The target is a bulk modulus of 69.74 GPa, within 6.00 GPa, among 11 crystals of three elements. We evaluate the candidates singly with MACE-MPA-0 in MACE. Earlier calculations give the volume per atom of each candidate, as the table lists.

| candidate | structure | volume per atom (Å³) |
|---|---|---|
| Fe3Ni4Pt | I4/mmm | 12.003 |
| HfAlCo2 | P4/mmm | 13.604 |
| LaScO3 | P2/m | 14.343 |
| Ta2NbP3 | Pmc2_1 | 15.991 |
| Zn4TeS3 | P3m1 | 22.302 |
| TaSeO | Cmmm | 16.820 |
| Co2NiCu | Cm | 11.198 |
| Ca3PbO4 | C2/m | 15.261 |
| Nb4CN3 | Cm | 11.086 |
| Y2Al5In | I4/mmm | 20.348 |
| Mn4Bi3As | P-6m2 | 21.493 |

Among crystals of three elements, a larger volume per atom mostly goes with a lower bulk modulus, according to earlier results. The search uses this to pick the next candidate.

TaSeO comes first and gives 134.37 GPa. Too high. The next candidate, Y2Al5In, has a larger volume per atom (20.348 Å³) and yields 67.86 GPa. The search therefore ends with this crystal after two runs.